Among 12 crystals that contain tungsten, a crystal with a band gap of 1.507 eV, within 0.060 eV, was sought. The band gap was calculated for one candidate at a time with r2SCAN+rVV10 in the unnamed code. For all candidates, the mean atomic mass is already known and is given in the following table.

| candidate | mean atomic mass (u) |
|---|---|
| IrW (P4/mmm) | 188.0 |
| NbWSe4 (P-6m2) | 98.8 |
| WMo3S8 (P-6m2) | 60.7 |
| Cr3WO12 (Pm) | 33.2 |
| W4Te5Se3 (Cm) | 134.2 |
| TiNbW2Se4S4 (P-6m2) | 79.4 |
| MnWO4 (P2/c) | 50.5 |
| WMoO6 (Pmc2_1) | 47.0 |
| WMoTe4 (Cmm2) | 131.7 |
| HfWSe4 (P3m1) | 113.0 |
| WMo3SeS7 (P3m1) | 64.6 |
| HfWTe2Se2 (P3m1) | 129.2 |

Among crystals that contain tungsten, a higher mean atomic mass has mostly gone with a smaller band gap in earlier results, and the selection was made accordingly.

The search starts with MnWO4, which gives 1.343 eV. The value lies below the target. Cr3WO12, whose mean atomic mass is lower at 33.2 u, was calculated next and gives 1.469 eV. This crystal meets the criterion, and the search stops here.